Search among crystals that contain cadmium for a target formation energy

Target: a formation energy of -0.52 eV/atom, within 0.08 eV/atom. Candidates: 11 crystals that contain cadmium. Method: r2SCAN+rVV10 in the unnamed code, one candidate per run. Known beforehand for all candidates is the mean atomic mass, given here:

```
candidate           mean atomic mass (u)
CdPbI4 (R-3m)                      137.9
CdHgSn2PbS5 (I4mm)                  91.8
CdPd5Se (P4/mmm)                   103.4
CdSnO2 (P-6m2)                      65.8
CdSiO3 (R-3)                        37.7
In2CdGeO6 (P-6m2)                   51.1
V2MnCdO7 (C2)                       34.7
ZnCd2Hg3Te3S3 (Cm)                 114.2
Cd3TeS2 (I4/mmm)                    88.2
MgCdPb2O4 (I4mm)                    76.9
ZnCd2O3 (Imm2)                      56.4
```

Among crystals that contain cadmium, a higher mean atomic mass has mostly gone with a higher formation energy in earlier results. The search uses this as a guide.

The calculation for CdSnO2 comes first and yields -1.17 eV/atom. Below target, so the next candidate is CdHgSn2PbS5, with a higher mean atomic mass of 91.8 u. It gives -0.52 eV/atom. With this result inside the tolerance, the crystal is identified and the search is complete after two runs.